At which pressure does the mean nearest-neighbour distance of Ni2Ge (P6_3/mmc) reach 2.3529 Å, within 0.0030 Å? Calculations with r2SCAN in VASP are used to answer this question. Within this study, a crystal can be computed at 0, 5, 10, 15 and 20 GPa only.

At 0 GPa, the starting point, the calculation returns 2.3712 Å. It is well established that pressure usually brings the atoms closer together. As the current result was too high, the setting 5 GPa was the sensible next choice, and it returned 2.3521 Å. With this result inside the tolerance, the search is complete after two runs.